Among 11 crystals that contain calcium, the aim is to find one with an extinction coefficient at 589 nm of 1.68, within 0.07, by calculating the extinction coefficient at 589 nm with PBEsol in VASP for one candidate after another. The table below summarises the band gap of the candidates, known from earlier calculations.

<table>
<tr><th>candidate</th><th>structure</th><th>band gap (eV)</th></tr>
<tr><td>Ca12Si3SnO4</td><td>Im-3m</td><td>0.00</td></tr>
<tr><td>CaAg2S2</td><td>P-3m1</td><td>0.77</td></tr>
<tr><td>CaNbVO6</td><td>Cm</td><td>2.61</td></tr>
<tr><td>Ca2GeO4</td><td>I4/mmm</td><td>3.22</td></tr>
<tr><td>CaWS4</td><td>I4_1/a</td><td>0.80</td></tr>
<tr><td>CaH2</td><td>fluorite</td><td>0.00</td></tr>
<tr><td>CaAu2SiS4</td><td>I222</td><td>0.91</td></tr>
<tr><td>Ca4H3F5</td><td>P-43m</td><td>4.70</td></tr>
<tr><td>Ca2Cu2AsP</td><td>P-6m2</td><td>0.00</td></tr>
<tr><td>SrCaZr2O6</td><td>P4/mmm</td><td>3.28</td></tr>
<tr><td>Ca12SiSn3O4</td><td>Im-3m</td><td>0.00</td></tr>
</table>

Earlier results for crystals that contain calcium show that those with a larger band gap mostly have a lower extinction coefficient at 589 nm, which guides the choice among these candidates.

First comes SrCaZr2O6, with an extinction coefficient at 589 nm of 0.00.

The value falls short, so the choice falls on a smaller band gap: Ca12Si3SnO4 (0.00 eV) yields 1.64.

The crystal thus meets the target within the tolerance, and the search ended.